This part of the work searches over pressure for YGaIn2N4 (Pm) until its lattice parameter b matches 3.485 Å to within 0.002 Å, using PBEsol calculations in Quantum ESPRESSO. For now, the set of settings we can run is limited to 0, 1.5, 3 and 6 GPa.

We started at 1.5 GPa and got 3.493 Å.

Our current value is too high, and pressure usually shortens the lattice parameters. That tells us which side to search, so the next setting was 3 GPa, giving 3.481 Å. We have run out of settings to try. 1.5 GPa and 3 GPa sit next to each other and their results straddle 3.485 Å, but neither is close enough. The better of the two is 3 GPa, giving 3.481 Å. A linear estimate places the target near 2.5 GPa.